We want the biaxial strain in the (001) plane at which the density of Ti6CN5 (C2/m) comes to 5.347 g/cm³, give or take 0.020 g/cm³, and we are finding it with PBE in Quantum ESPRESSO. The available settings are -3, -1.5, 0, +1.5 and +3 %, and nothing in between can be run.

At 0 %, the starting point, the result is 5.283 g/cm³. Our current value is too low, and stretching a crystal usually lowers its density. That tells us which side to search, so the next setting was -1.5 %, giving 5.398 g/cm³. No setting meets the tolerance. The neighbours -1.5 % and 0 % bracket the target of 5.347 g/cm³, with -1.5 % nearer at 5.398 g/cm³. Drawing a straight line between their results, we would expect 5.347 g/cm³ at about -0.8 %.